This section determines the share of Se replaced by S at which Bi2TeSe2 (R-3m) attains a volume per atom of 30.161 Å³, within 0.100 Å³, using rev-vdW-DF2 calculations carried out in VASP. Calculations are available at 0, 33.3, 66.7, 83.3 and 100 % and at no other settings.

A first calculation is made at 100 % and returns 28.894 Å³.

The first run was placed at one end of the range of settings, and its result came out too low. Only settings on one side are left to try, so the search moves to 66.7 %, which gives 29.562 Å³.

Drawing a straight line through the two latest points, one expects the target at roughly 37 %. At 33.3 %, the nearest setting available, the calculation gives 30.222 Å³.

Since this falls within the tolerance, the search is complete.